At which biaxial strain in the (001) plane does the maximum zone-centre phonon frequency without LO shift of SrClF (P4/nmm) reach 306.29 cm⁻¹, within 1.00 cm⁻¹? We answer this with PBEsol calculations in VASP. We can only run the calculations at -2.4, -1.2, 0, +1.2 and +2.4 %.

Starting at −2.4 % yields 320.60 cm⁻¹. After a first run at the end of the range that came out too high, only one direction is left. −1.2 % gives 315.65 cm⁻¹.

A linear estimate from the last two runs points to about +1.1 %. We run the nearest setting, +1.2 %, and get 305.94 cm⁻¹. This lies within the tolerance of the target. The search took three runs.